The minimum direct gap of 16 crystals that contain tellurium is calculated one candidate at a time, with PBEsol in the unnamed code, until one reaches 0.494 eV within 0.090 eV. Earlier calculations give the formation energy for each candidate, as follows.

```
candidate,structure,formation energy (eV/atom)
LaBiTe2O,P4/nmm,-1.560
Ge4Sn2Te3Se3,Cm,-0.211
CdCuAgSiTe4,I-4,-0.125
CdCu2SiTe4,I-42m,-0.133
Ge2PbTe2Se,P1,-0.206
Pb2Bi2Te5,Cm,-0.223
ZnAlSbTe,R3m,-0.254
Zn4TeSe3,R3m,-0.581
TlAgTe,Pnma,-0.168
KTlTe,Pnma,-0.615
MgZn2Te3,P6_3mc,-0.519
GaBiTeO6,P312,-1.419
Ca2MgTe3,Cc,-1.159
Zn3TeO6,R3,-1.312
Sc2GeTe2Se2,Imm2,-0.994
ZnTeH4N2,P2_1,-0.256
```

Within crystals that contain tellurium, earlier results show formation energy and minimum direct gap mostly moving in opposite directions, a higher formation energy with a smaller minimum direct gap. This guides the search.

1. For KTlTe, the first candidate, the minimum direct gap is 0.899 eV.
2. The value lies above the target, so ZnTeH4N2 is chosen for its higher formation energy, -0.256 eV/atom. It yields 2.241 eV.
3. Against the rule of thumb, ZnTeH4N2 moved the result away from the target. The formation energy does not decide alone. To lower the result, a candidate with a higher formation energy is selected, namely CdCu2SiTe4 (-0.133 eV/atom). It yields 0.387 eV.
4. The result lies below the target, so Ge2PbTe2Se is tried next, as its formation energy is lower (-0.206 eV/atom). It gives 0.578 eV.

This meets the target within the tolerance, so the search ends here with this crystal.